Target mean nearest-neighbour distance for SiGeSn2 (P3m1): a search over strain along [0001] under uniaxial stress

I search for the strain along [0001] under uniaxial stress that brings the mean nearest-neighbour distance of SiGeSn2 (P3m1) to 2.6305 Å ± 0.0008 Å, calculating with PBE in VASP. The settings I can compute are limited to 0, +1, +2 and +3 %.

I start at +1 % and obtain 2.6201 Å.

The value so far is too low. Since stretching a crystal usually moves its atoms apart, I moved to +3 %, which gives 2.6307 Å. The value is close enough to 2.6305 Å, so I end the search after two runs.